## Finding the share of Zn replaced by Mg that gives ZnTe (zinc blende) a chosen lattice parameter a

This section finds the share of Zn replaced by Mg at which the lattice parameter a of ZnTe (zinc blende) comes to 6.4431 Å, within 0.0200 Å, using calculations with PBEsol in Quantum ESPRESSO. Calculations are available only at 0, 25, 50, 75 and 100 %.

The calculation at 75 %, the first in the series, gives 6.3438 Å. Too low so far. A second run at 25 % is needed to see which way to go, and it gives 6.1631 Å.

That moved away from the target. The next run therefore goes to the other side, at 100 %, and gives 6.4361 Å. The target is reached within the tolerance, and the search finishes here.